### Finding the share of Nb replaced by V at which NbB2 (P6/mmm) reaches a given volume per atom

In this exercise we look for the share of Nb replaced by V at which NbB2 (P6/mmm) has a volume per atom of 8.177 Å³, within 0.070 Å³. The calculations are done with PBEsol in VASP. Runs are available only at 0, 33.3, 66.7 and 100 %, and no intermediate settings may be used.

A first calculation at 0 % yields 9.092 Å³. The first run sat at the very edge of the available settings, and its value came out too high. That leaves only one direction in which to move, so the next run uses 33.3 %. The result is 8.689 Å³. A linear estimate from the last two points puts the target at roughly 76 %, so the next run is at 66.7 %, the nearest setting we can use. It yields 8.220 Å³. That is close enough to 8.177 Å³ to meet the tolerance, and the search is therefore finished.